The question is at which biaxial strain in the (11-20) plane the mean nearest-neighbour distance of AlGaB3N5 (R3m) reaches 1.6220 Å, within 0.0010 Å. Calculations with PET-OMat-S in UPET 0.3.1 provide the answer. Only the settings -1.5, -0.75, 0, +0.75 and +1.5 % can be examined, as the runs are restricted to these values.

A first run at 0 % produces 1.6313 Å. Because stretching a crystal usually moves its atoms apart, a result that is too high points to the side of the range where -0.75 % lies, and the run at that setting gave 1.6220 Å. This lies within the tolerance, and the search ended there.